# Biaxial strain in the (001) plane required for a given strain normal to the plane in CaSn3 (Cu3Au type)

The search determines the biaxial strain in the (001) plane at which the strain normal to the plane of CaSn3 (Cu3Au type) reaches -0.963 % to within 0.200 %, using PBEsol calculations in Quantum ESPRESSO 7.5. The computed data cover only the settings -1.5, -0.75, +0.75 and +1.5 %.

A first calculation at -1.5 % yields 1.452 %. With the current value too high, the search moves to -0.75 %, because a crystal that is stretched in a plane usually gets thinner across it. This setting gives 0.619 %. A straight line through the last two runs reaches the target at about +0.67 %, and the nearest available setting, +0.75 %, gives -0.662 %. Continuing in the same direction to +1.5 % gives -1.418 %. The target of -0.963 % lies between the results for the adjacent settings +0.75 % and +1.5 %, neither of which is within the tolerance. The search therefore ends without a match. The nearest result, -0.662 %, belongs to +0.75 %, and linear interpolation places the target at about +1.05 %.